### A screen of crystals that contain magnesium by band gap

Which of 11 crystals that contain magnesium has a band gap of 2.12 eV, within 0.20 eV? The band gap is calculated for one candidate at a time. The calculations use HSE06@PBE in GPAW. The crystal structures were relaxed beforehand with PBE.

The table below shows the known mean atomic mass of each candidate.

| candidate | mean atomic mass (u) |
|---|---|
| MgCdGe2O4 (Pm) | 43.2 |
| Mg3Zn5O8 (C2) | 33.0 |
| MgZnCd2O4 (Pm) | 47.3 |
| MgPbSeS (Pmm2) | 85.6 |
| Mg3SiO5 (R3m) | 20.1 |
| SrMgCl4 (Cmc2_1) | 42.3 |
| MgHfAl2O6 (R32) | 35.3 |
| Mg2Zn2Te3Se (Pmm2) | 80.1 |
| MgTe2 (Pa-3) | 93.2 |
| Mg2Zn2SeS3 (Pm) | 44.3 |
| Sr2MgWO6 (Fm-3m) | 47.9 |

Earlier results cover crystals that contain magnesium. In them, the band gap is mostly smaller where the mean atomic mass is higher. This helps decide which candidate to try. The first candidate is Mg3Zn5O8. Its band gap comes out at 3.41 eV. The result is above the target. A crystal with a higher mean atomic mass is needed. Sr2MgWO6 has a mean atomic mass of 47.9 u, and it gives 4.62 eV. Sr2MgWO6 shows the limits of the guide. Its result is further from the target. The mean atomic mass does not explain everything. The search goes on. To bring the result down, Mg2Zn2Te3Se was taken next, as its mean atomic mass of 80.1 u is higher. It gave 2.01 eV. This meets the target. The crystal is Mg2Zn2Te3Se, with 2.01 eV.